We want the pressure at which ZrCo2Si2 (I4/mmm) has a minimum optical phonon frequency of 179.7 cm⁻¹. A deviation of up to 2.0 cm⁻¹ is acceptable. The calculations use PET-OMAD-S in UPET. Runs are possible only at the settings 0, 5, 10, 15 and 20 GPa.

Step 1: run at 0 GPa. The value is 171.1 cm⁻¹. A first result below the target at the outermost setting leaves only one direction open. The search therefore turns to 5 GPa and finds 180.9 cm⁻¹.

We are done. The setting 5 GPa gives 180.9 cm⁻¹, which meets the target of 179.7 cm⁻¹. In total we needed two runs. For exactly 179.7 cm⁻¹, interpolation between the runs suggests about 4.39 GPa.